## Selecting a crystal by its effective electron mass from among crystals of three elements

Calculations with rev-vdW-DF2 in VASP are used to identify which of 10 crystals of three elements has an effective electron mass of 0.597 mₑ, to within 0.010 mₑ. They are done one candidate at a time.

The following table gives the band gap of the candidates, as obtained in earlier calculations.

```
candidate          band gap (eV)
PtSnS4 (C2/m)              0.690
InAlN2 (P3m1)              0.605
Ca3SnBr8 (P3m1)            2.289
In5BiSe9 (Cm)              0.578
BiSbS4 (Cm)                0.921
CdGeO2 (Pnma)              1.668
MgGeO2 (Pm)                2.026
W4Se7S (P3m1)              0.815
MgIn2H8 (P-3m1)            2.976
Sb4Se3S3 (Pmc2_1)          0.854
```

The choice is guided by earlier results for crystals of three elements, which show that those with a larger band gap mostly have a larger effective electron mass.

1. For MgGeO2, taken first, the result is 0.394 mₑ.
2. Too low. We move to a larger band gap and take MgIn2H8, whose band gap is 2.976 eV. The result is 0.590 mₑ.

This agrees with the target of 0.597 mₑ within the tolerance, which identifies the crystal sought after two runs.